### Matching a desired bulk modulus within crystals of space group Cm

Using tblite at the GFN1-xTB level, we calculate the bulk modulus of 11 crystals of space group Cm one at a time until a value of 69.29 GPa, within 0.80 GPa, is found. Earlier calculations provide the mean nearest-neighbour distance for every candidate, as summarised in the following table.

```
candidate   mean nearest-neighbour distance (Å)
In7AsP6                                   2.586
AlGaInP3                                  2.411
Si3GeSn4                                  2.490
Si2Sn                                     2.447
Ga4InAs2P3                                2.444
Ga3In3AsP5                                2.455
Si4SnC5                                   1.925
Si7Ge4Sn3                                 2.450
Si3Ge2Sn                                  2.451
Ga4SbAsP2                                 2.466
Si5Ge5PbC                                 2.300
```

The choice of candidates is guided by the observation, from earlier results for crystals of space group Cm, that a larger mean nearest-neighbour distance tends to coincide with a lower bulk modulus.

Si7Ge4Sn3 is calculated first and gives 75.06 GPa.

Since the result lies above the target, the next candidate should have a larger mean nearest-neighbour distance. The choice is Si3GeSn4 (2.490 Å), giving 60.77 GPa.

A straight line through the last two results places the target at a mean nearest-neighbour distance of about 2.466 Å. Of the remaining candidates, Ga4SbAsP2 (2.466 Å) comes closest and gives 62.25 GPa.

The result is below the target, so Si3Ge2Sn, with a smaller mean nearest-neighbour distance of 2.451 Å, is calculated next and gives 75.38 GPa.

With the value too high, a larger mean nearest-neighbour distance is sought, and Ga3In3AsP5 (2.455 Å) is selected. It returns 69.21 GPa.

As this matches the target within the tolerance, the crystal sought has been found and the search terminates.